## A target surface energy for Si3C (R3m) and the thickness of a film with (11-20) faces that yields it

The task is to find the thickness of a film with (11-20) faces at which Si3C (R3m) has a surface energy of 0.939 J/m². A deviation of 0.010 J/m² is allowed. Each run uses r2SCAN in the unnamed plane-wave code. Only a fixed set of settings is available. These are 5.1, 6.8, 8.5 and 10.2 Å.

A first run at 8.5 Å gives 1.025 J/m². This value is too high. One run does not show which way to go. So we make a second run at 6.8 Å. It gives 1.085 J/m². The result drifted from the target. So we turn around and run at 10.2 Å. It gives 0.934 J/m². This value is close enough to the target. No further runs are needed.